The search covers 16 crystals that contain gallium, with a target formation energy of -0.1234 eV/atom and a tolerance of 0.0200 eV/atom. The formation energy of one candidate at a time is calculated with PBE in VASP.

For each candidate, the volume per atom from previous calculations is given in the table below.

\begin{tabular}{lrr}
\hline
candidate & structure & volume per atom (Å³) \\
\hline
Al3GaAs3P & R3m & 22.88 \\
Ga3As2P & I-4m2 & 22.73 \\
GaIn3Se2S4 & P1 & 23.12 \\
Ga2TeS2 & I4\_1md & 27.02 \\
Al3Ga2InN6 & P31m & 11.82 \\
ZrGa3Ir4 & Im-3m & 15.27 \\
Ga6InSb7 & R3m & 30.95 \\
Al2GaSb2As & Imm2 & 27.91 \\
Hf2MnGa3 & Pbcm & 17.26 \\
Ga2FeSe4 & I-42m & 24.94 \\
AlGa2BSb4 & Pm & 26.86 \\
AlGa2InSb4 & R3m & 31.68 \\
Ga3InSb2As2 & Amm2 & 28.35 \\
Tm6GaCo2 & Immm & 23.07 \\
SmGa2Ni9 & R-3m & 13.06 \\
Ga2CO & P3m1 & 12.83 \\
\hline
\end{tabular}

Earlier results for crystals that contain gallium show that a larger volume per atom mostly comes with a higher formation energy. This trend guides the choice of candidates. For Ga2FeSe4, the first candidate, the formation energy comes out as -0.4478 eV/atom. With the result too low, the search turns to a larger volume per atom. AlGa2InSb4, with 31.68 Å³, gives -0.1327 eV/atom. The result agrees with the target of -0.1234 eV/atom within the tolerance. The search ends with this crystal.